Which share of Ge replaced by Li brings the distance to the site's neighbours of Ge2TeSe (sheet) to 2.793 Å? We accept results within 0.005 Å. Each run is done with VASP 6.6.1 at the SG4 level. The list of possible settings is fixed: 0, 5.56, 12.5 and 25 %. Runs at other settings are not possible.

At 0 %, the first calculation gives 2.696 Å. The opening run used one end of the settings. Its value is below what we want. Only the settings on one side can help now. With 12.5 %, the result is 2.730 Å.

Right direction, too short a step. A run at 25 % gives 2.794 Å. The result falls within the tolerance. The search is done, with three runs in total.